Which of 14 crystals that contain lithium reaches a density of 6.587 g/cm³, within 0.300 g/cm³? Candidates are calculated one after another with LDA in VASP 6.6.1. The table gives the known mean atomic mass of every candidate.

```
candidate              mean atomic mass (u)
LiLaTi2O6 (Pmm2)                       33.8
KLiTa2O6 (Pmm2)                        50.4
LiMgP (half-Heusler)                   20.7
Li2TeO3 (Cc)                           31.6
Na2Li2TeSe (P4mm)                      44.4
NaLi3H4 (Pm-3m)                         6.0
Li5MoAsPN (Pmmm)                       27.8
Li3N (P6_3/mmc)                         8.7
Li5AuCl6 (C2/m)                        37.0
Li3Zn2SbO6 (C2/m)                      30.8
LiIn2AgPt4 (P4/mmm)                   140.6
LiAuSb (half-Heusler)                 108.6
LiInO (P4/mmm)                         45.9
LiGa2Au (Heusler)                      85.8
```

Earlier results for crystals that contain lithium mostly pair a higher mean atomic mass with a higher density. The next candidate is chosen on that basis.

Candidate one, Li5AuCl6, yields 3.651 g/cm³.

The value is too low. KLiTa2O6, whose mean atomic mass is higher at 50.4 u, gives 6.796 g/cm³.

The result lies within the tolerance, so the search stops at this crystal.